Target: an effective electron mass of 0.26 mₑ (within 0.02 mₑ) among 12 crystals that contain tin. Candidates are calculated one at a time with PBEsol using SIESTA 5.4.2. Earlier calculations give the minimum direct gap of each candidate, listed below.

<table>
<tr><th>candidate</th><th>structure</th><th>minimum direct gap (eV)</th></tr>
<tr><td>Ge2SnN4</td><td>R3m</td><td>0.98</td></tr>
<tr><td>Mg4SnTeSe4</td><td>R3m</td><td>1.40</td></tr>
<tr><td>ZrSnO3</td><td>P4mm</td><td>1.99</td></tr>
<tr><td>Ba2SnS3</td><td>P-3m1</td><td>1.59</td></tr>
<tr><td>SnC2O6</td><td>C2</td><td>3.21</td></tr>
<tr><td>LiSnBO4</td><td>I-4</td><td>2.95</td></tr>
<tr><td>ZnSnAsP</td><td>I2_12_12_1</td><td>0.36</td></tr>
<tr><td>SiGeSnO6</td><td>P2</td><td>2.62</td></tr>
<tr><td>Na2SnO3</td><td>Cmcm</td><td>1.90</td></tr>
<tr><td>Li2SnCl6</td><td>Fm-3m</td><td>2.04</td></tr>
<tr><td>Ge3Sn3N8</td><td>Pm</td><td>0.68</td></tr>
<tr><td>SnO2</td><td>P3_221</td><td>1.40</td></tr>
</table>

Earlier results for crystals that contain tin show that those with a larger minimum direct gap mostly have a larger effective electron mass. This trend guides the choice of candidates, and it applies only to crystals that contain tin.

1. Starting with ZrSnO3, the calculated effective electron mass is 0.32 mₑ.
2. The result exceeds the target. Next is Na2SnO3, whose minimum direct gap is smaller at 1.90 eV, and it gives 0.40 mₑ.
3. Na2SnO3 goes against the expected trend and lands further from the target. The minimum direct gap alone does not decide, and the search goes on. The next candidate, SnO2, has a smaller minimum direct gap of 1.40 eV and gives 0.27 mₑ.

With this result the crystal meets the target of 0.26 mₑ, after three runs in all.